At which strain along [100] under uniaxial stress does the onset of strong absorption of W3MoO12 (I4mm) reach 2.656 eV, within 0.010 eV? Calculations with HSE06 in VASP 6.6.1 are used to answer this question. Calculations are available only at the following settings: -2.4, -1.2, 0, +1.2 and +2.4 %.

A first calculation at −2.4 % yields 2.814 eV. With the extreme setting of the first run giving too high a result, every remaining candidate lay on a single side of it. Of these, −1.2 % was tried next, and the calculation returned 2.711 eV. The two latest results, joined by a straight line, suggest about −0.6 %. At 0 %, the closest available value, the calculation gives 2.658 eV. That is close enough to the target of 2.656 eV, so the search stops after three runs.